# Adjusting the minimum direct gap of Hg (bcc) by thickness of a film with (001) faces

The aim is to find the thickness of a film with (001) faces at which the minimum direct gap of Hg (bcc) reaches 2.6 eV, within 0.1 eV. This is determined by calculations with WC in FLEUR. The crystal structures used in these calculations had previously been relaxed with PBE. Calculations are available only at the following settings: 3.8, 5.7, 7.6 and 9.4 Å.

A first calculation is carried out at 5.7 Å. It gives 2.0 eV. The result lies below the target. To establish which way the value moves, a further run is made at 9.4 Å. It yields 1.6 eV. The change moved away from the target. The search therefore turns to the opposite side, at 3.8 Å, which gives 2.6 eV. This is sufficiently close to 2.6 eV, and the search concludes at this point.